To find out which biaxial strain in the (0001) plane gives YSc2In2N5 (R3m) a band gap of 1.18 eV, within 0.01 eV, we carry out a series of LDA calculations in CP2K 2026.2. All structures were first relaxed with PBEsol and then used as they were. Calculations are available only at the following settings: -1, 0, +1 and +2 %.

A first calculation at 0 % yields 1.12 eV. That falls short of the target. To learn which direction helps, we make a second run at -1 %, which gives 1.02 eV. A straight line through the last two runs reaches the target at about +0.6 %. The nearest available setting is +1 %, which gives 1.18 eV. This is close enough to 1.18 eV to end the search, which took three runs in total.